**Dependence of the band gap of SeC2S2N2 (Pnma) on pressure**

At which pressure does SeC2S2N2 (Pnma) attain a band gap of 1.78 eV, to within 0.01 eV? This was determined from rVV10 calculations performed with the unnamed plane-wave code. Calculations are available only at the following settings: 0, 0.5, 1 and 1.5 GPa.

The search started at 0 GPa with a result of 1.82 eV. A value above the target at the limiting setting restricted the search to the settings on the opposite side. Accordingly, 1 GPa was chosen for the second run, and it gave 1.75 eV.

The straight line through the last two points meets the target at roughly 0.57 GPa. We therefore ran 0.5 GPa, the nearest available setting, and obtained 1.78 eV. This lies within the tolerance of the target value, and the search therefore stops here.